The aim is to find the biaxial strain in the (001) plane at which Ca2GeO4 (I4/mmm) has a band gap of 3.31 eV, within 0.02 eV. Method: revTPSS in VASP 6.6.1. Calculations can be done at -1.5, -0.75, 0, +0.75 and +1.5 % and at no other setting.

Starting at -1.5 % gives 3.52 eV. Starting at the extreme setting left a value that is too high. Every remaining setting lies on one side. The next run uses 0 % and gives 3.32 eV. This is within the tolerance of the target, so the search ends.